**Adjusting the strain normal to the plane of AlGa3InSb5 (R3m) by biaxial strain in the (0001) plane**

Calculations with PBE in VASP are carried out at several settings of biaxial strain in the (0001) plane in order to determine where the strain normal to the plane of AlGa3InSb5 (R3m) reaches -1.0 %, within 0.1 %. Calculations are available only at the following settings: -2, -1, +1 and +2 %.

The search begins at +1 %, where the result is -0.5 %. The present value is too high. As a crystal that is stretched in a plane usually gets thinner across it, the appropriate next setting is +2 %. The calculation at this setting gives -1.0 %. This is sufficiently close to -1.0 %, and the search concludes at this point.